The search concerns 9 crystals that contain nitrogen, of which one with a mean nearest-neighbour distance of 1.56 Å (within 0.02 Å) is wanted. Each mean nearest-neighbour distance is calculated separately with PET-OMAD-S+D3(BJ) in UPET.

Known values of the mean atomic mass are given for all candidates in the following table.

| candidate | mean atomic mass (u) |
|---|---|
| ZnSiN2 (R3m) | 30.37 |
| Al2Ga3InN6 (Cm) | 38.50 |
| GaInN2 (P-4m2) | 53.14 |
| BN (wurtzite) | 12.41 |
| YSc2InN4 (I-4m2) | 43.71 |
| GaIn2N3 (Cmc2_1) | 56.90 |
| AlB5N6 (Amm2) | 13.76 |
| Sc2Al3Ga2N7 (Cm) | 29.17 |
| MgZn5Al4N8 (C2) | 31.73 |

For crystals that contain nitrogen, a higher mean atomic mass has mostly been found together with a larger mean nearest-neighbour distance. The next candidate is chosen on this basis. The first candidate is GaIn2N3, for which a mean nearest-neighbour distance of 2.01 Å is obtained. The value lies above the target. The next candidate, Sc2Al3Ga2N7, has a lower mean atomic mass (29.17 u) and yields 2.02 Å. The value obtained for Sc2Al3Ga2N7 does not follow the expected tendency and moves away from the target. The mean atomic mass alone is thus not decisive, and the search proceeds. Since the target has been exceeded, BN is chosen for its lower mean atomic mass of 12.41 u, and it gives 1.55 Å. This crystal matches the target of 1.56 Å, and the search is stopped.